Target: a formation energy of −0.1642 eV/atom, within 0.0300 eV/atom, among 9 crystals that contain tellurium. Calculations run one candidate at a time, with vdW-DF-C09 in SIESTA 5.4.2.

Known mean atomic mass of each candidate:

\begin{tabular}{lrr}
\hline
candidate & structure & mean atomic mass (u) \\
\hline
ZrHf2Te2S4 & C2/m & 92.4 \\
WMoTeS3 & P2\_1/m & 83.9 \\
Pt2IrTe6 & C2/m & 149.8 \\
In2Te5 & I4/m & 123.9 \\
TiSn2TeSeS4 & Cm & 68.9 \\
CoTe2 & CdI2 type & 104.7 \\
Sn3Te2Se & P-3m1 & 115.1 \\
Pt2RuTe6 & C2/m & 139.6 \\
Al2TeSe & R3m & 65.1 \\
\hline
\end{tabular}

In crystals that contain tellurium, mean atomic mass is a useful guide, since earlier results mostly pair a higher mean atomic mass with a higher formation energy.

The first candidate is Sn3Te2Se. Its formation energy comes out as −0.4020 eV/atom. To raise the result, the next crystal has a higher mean atomic mass: In2Te5, at 123.9 u. Its calculation gives −0.1936 eV/atom. That matches the target of −0.1642 eV/atom within the tolerance. Search done after two runs.